We have 9 films that contain tin. We want one with a surface energy of 0.79 J/m², give or take 0.04 J/m². Each candidate is calculated separately with MACE-MPA-0 in MACE 0.3.16.

The table below lists the mean nearest-neighbour distance for each candidate. These values come from earlier calculations.

| candidate | crystal structure | film | mean nearest-neighbour distance (Å) |
|---|---|---|---|
| LiInSn(110) | half-Heusler | 11.8 Å | 2.93 |
| Sn3N4(10-10) | P6_3/m | 7.6 Å | 2.03 |
| Ge2SnO6(001) | C2/c | 5.3 Å | 1.80 |
| CsRbSnBr6(110) | F-43m | 3.9 Å | 2.88 |
| CuAuSn8(010) | C222 | 5.9 Å | 2.79 |
| AgSnBi(11-20) | R-3m | 9.0 Å | 2.89 |
| SnPb4TeSe4(010) | R3m | 4.3 Å | 2.85 |
| Sn5Sb(010) | Cm | 9.1 Å | 3.01 |
| CuPtSn2(11-20) | P-3m1 | 8.2 Å | 2.66 |

We can lean on earlier results for films that contain tin. In those, the surface energy is mostly lower where the mean nearest-neighbour distance is larger. So we pick candidates with that in mind. Take Sn5Sb(010) first. It gives 0.35 J/m². That is too low. So we want a crystal whose mean nearest-neighbour distance is smaller. We take CuPtSn2(11-20), with a mean nearest-neighbour distance of 2.66 Å. It gives 0.80 J/m². That is close enough to the target. This crystal is the one, and it took two runs to find.